# Locating a crystal with a given change in volume per atom among point defects in crystals that contain cadmium

Using SIESTA 5.4.2 with optB88-vdW, we calculate the change in volume per atom of 10 point defects in crystals that contain cadmium, one at a time, looking for a value of 1.628 % within 0.100 %. Earlier calculations give the distance to the site's neighbours of each candidate, as listed in the table below.

```
candidate  crystal structure                                                              defect  mean distance to neighbours (Å)
CdSiP2                 I-42d                                          Pb-doped, cell of 40 atoms                           2.8238
Zn2Cd3Te5               Imm2                                                              10% Cl                           2.6847
CdO              zinc blende                                          Al-doped, cell of 32 atoms                           1.8358
CdHgS2                   R3m                                          Zn-doped, cell of 28 atoms                           2.3619
MgZn2CdS4                R3m                                          Ga-doped, cell of 32 atoms                           2.5175
ZnCdO2                  P3m1                                          In-doped, cell of 36 atoms                           2.1020
MgZnCdS3                P3m1                                          Ga-doped, cell of 36 atoms                           2.4733
Cd6Se5S                 P3m1                                          As-doped, cell of 36 atoms                           2.6030
CdZnS2                  P3m1                                                              25% Sb                           2.7384
ZnCdHgS3                P3m1  Mn-doped, +2% biaxial strain in the (0001) plane, cell of 24 atoms                           2.4671
```

In earlier results for point defects in crystals that contain cadmium, crystals with a larger distance to the site's neighbours have usually had a larger change in volume per atom. The search makes use of this trend. For Mn-doped ZnCdHgS3, the first candidate, the calculated change in volume per atom is -0.005 %. Too low. A larger distance to the site's neighbours should help, so Pb-doped CdSiP2 is next, with a distance to the site's neighbours of 2.8238 Å. It gives 1.670 %. This crystal meets the requirement, so no further candidates need to be checked.